Among 9 crystals of space group I-42d, we calculate the shear modulus of one candidate at a time with PET-MAD-S 1.6 in UPET 0.3.1, looking for one within 1 GPa of 49 GPa. Earlier calculations already give the volume per atom of each candidate, as listed below.

```json
[
  {"candidate": "CdSnP2", "volume per atom (Å³)": 25.5},
  {"candidate": "Ga2GeTe", "volume per atom (Å³)": 26.4},
  {"candidate": "CdSnSb2", "volume per atom (Å³)": 34.9},
  {"candidate": "CdSiAs2", "volume per atom (Å³)": 24.0},
  {"candidate": "Zr2SiN4", "volume per atom (Å³)": 12.6},
  {"candidate": "CdSnAs2", "volume per atom (Å³)": 28.4},
  {"candidate": "CdGeAs2", "volume per atom (Å³)": 25.3},
  {"candidate": "CdSnBi2", "volume per atom (Å³)": 38.2},
  {"candidate": "ScAgS2", "volume per atom (Å³)": 24.2}
]
```

Among crystals of space group I-42d, a larger volume per atom has mostly gone together with a lower shear modulus in earlier results. That helps decide which candidate to try.

1. First up is ScAgS2, and its shear modulus is 7 GPa.
2. The result is below the target, so we turn to a crystal with a smaller volume per atom, namely Zr2SiN4 (12.6 Å³), which gives 84 GPa.
3. The result is above the target, so we turn to a crystal with a larger volume per atom, namely CdSiAs2 (24.0 Å³), which gives 34 GPa.

So the search closes without a find. To reach the target of 49 GPa, the guiding rule and the numbers gathered so far call for a volume per atom between 12.6 Å³ and 24.0 Å³. None of the candidates left to try sits there, and the nearest value we saw was 34 GPa, for CdSiAs2.